### Search for the pressure that gives Mg3ZnO4 (Pm-3m) the wanted band gap

Calculations with PBEsol (unnamed code) were used to establish which pressure brings the band gap of Mg3ZnO4 (Pm-3m) to 2.798 eV, with a tolerance of 0.030 eV. At 0, 5, 10, 15 and 20 GPa, and at no other setting, runs could be performed.

A value of 2.222 eV is obtained in the first run, at 0 GPa. The first run was made at one end of the available range, and its result was too low. Only settings on one side of it therefore remain, and the next run uses 5 GPa, which gives 2.377 eV. Next, 20 GPa is chosen as the available setting nearest to 18.6 GPa, where a straight line through the last two results meets the target. It gives 2.777 eV. This lies within the tolerance, so the search ends here.